# Search among crystals of space group C2/m for a target band gap

The aim is to find, among 9 crystals of space group C2/m, one with a band gap of 2.4 eV, within 0.1 eV. Candidates are calculated one at a time with HSE03 in VASP. Structures used here come from an earlier relaxation with PBE.

Known values of mean atomic mass for all candidates are as follows.

| candidate | mean atomic mass (u) |
|---|---|
| TiO2 | 26.6 |
| CaMnTe2 | 87.6 |
| BaTi2O5 | 39.1 |
| CdBiS2Br | 93.1 |
| Zn2As2O7 | 35.7 |
| Hf2SiGeO8 | 48.8 |
| Li12IBr2Cl9 | 28.7 |
| NaCrO2 | 26.7 |
| Li2CoRhO4 | 30.0 |

In earlier results for crystals of space group C2/m, crystals with a higher mean atomic mass mostly show a smaller band gap, and the candidates are chosen accordingly.

First, Li12IBr2Cl9 is calculated, giving 5.4 eV. Since the result is too high, CdBiS2Br is chosen for its higher mean atomic mass (93.1 u). It gives 2.4 eV. This is within the tolerance of the target, so this crystal is the one sought.